We look for the crystal among 11 crystals of space group C2/c that contain oxygen whose band gap is 0.9 eV, within 0.2 eV, and calculate the band gap of one candidate at a time with PBEsol in the unnamed plane-wave code. Previous calculations fix the mean nearest-neighbour distance of every candidate. The table below gathers these results.

| candidate | mean nearest-neighbour distance (Å) |
|---|---|
| Ga2GeO5 | 1.8288 |
| LiZn2O3 | 2.0574 |
| MgH2SO5 | 1.3850 |
| NaMgAlO3 | 1.8834 |
| CaMgSi2O6 | 1.7337 |
| TaAlO4 | 1.8458 |
| LiNbO3 | 1.9411 |
| KAgSiO3 | 1.8855 |
| AsO2 | 1.8481 |
| Ca2In2O5 | 2.1463 |
| KAgGeO3 | 1.9786 |

Among crystals of space group C2/c that contain oxygen, a larger mean nearest-neighbour distance mostly goes with a smaller band gap, as earlier results show. The search uses this to pick candidates.

The first candidate is KAgSiO3, and its band gap is 1.6 eV.

Too high, so we pick a crystal with a larger mean nearest-neighbour distance. The choice is KAgGeO3, at 1.9786 Å, which gives 0.9 eV.

This crystal is the one the search looks for, so the search ends.